This part looks for a crystal among 15 crystals that contain oxygen whose density is 6.95 g/cm³, with a tolerance of 0.30 g/cm³. Candidates are calculated one after the other with r2SCAN+rVV10, using the unnamed plane-wave code. The following table gives the mean atomic mass of all candidates, which is known beforehand.

```
candidate	structure	mean atomic mass (u)
SnO	NiAs type	67.35
SrO	rock salt	51.81
V2O5	P2_1/m	25.98
Zr3O	P6_322	72.42
PbO	P4/nmm	111.60
ZrO2	P4_2/nmc	41.07
Rh2O3	tetradymite	50.76
Li2O	P-3m1	9.96
Ga2O3	P-3m1	37.49
MgO	P6_3mc	20.15
CaO	CsCl type	28.04
HfO2	CdI2 type	70.16
SiO2	CdI2 type	20.03
Ti2O	CdI2 type	37.24
Li2O	Pn-3m	9.96
```

Previous results for crystals that contain oxygen indicate that the density is mostly higher where the mean atomic mass is higher. This relation guided the search. The first calculation is for Ti2O and gives 5.14 g/cm³. The result lies below the target, so SrO is tried next, as its mean atomic mass is higher (51.81 u). It gives 5.07 g/cm³. The result for SrO does not follow the rule of thumb and lies further from the target. This means that other things besides the mean atomic mass play a part, and the search goes on. Since the result is below the target, a crystal with a higher mean atomic mass is chosen next. This is Zr3O, whose mean atomic mass is 72.42 u, and it gives 6.75 g/cm³. Since this lies within the tolerance, this crystal is the one being searched for.